The search covers 10 sheets that contain antimony. Goal: an effective hole mass of 1.34 mₑ, within 0.02 mₑ. Each candidate is run separately with PBE+D3(BJ) in VASP 6.6.1. Known from earlier calculations, the minimum direct gap values of the candidates are as follows.

| candidate | form | minimum direct gap (eV) |
|---|---|---|
| Sb6Te8S | 2 layers | 0.481 |
| Bi2Sb4Te9 | 2 layers | 0.473 |
| Bi2Sb2Te2Se3S | 2 layers | 0.646 |
| Bi2Sb4Te6Se3 | single layer | 1.026 |
| SnSb2Te2Se2 | single layer | 0.479 |
| AgSbBr4 | 2 layers | 1.410 |
| InSbSe3 | 2 layers | 0.838 |
| Bi2Sb2Te4SeS | single layer | 1.023 |
| ScSb3Te4Se2 | single layer | 1.033 |
| Sc2BiSbTe2Se4 | single layer | 1.408 |

Among sheets that contain antimony, those with a larger minimum direct gap mostly have a larger effective hole mass, according to earlier results. The choice follows that.

InSbSe3 comes first, with an effective hole mass of 0.48 mₑ. Below target, so AgSbBr4 is chosen for its larger minimum direct gap of 1.410 eV. It yields 1.35 mₑ. Done in two runs: this crystal is the one that was looked for.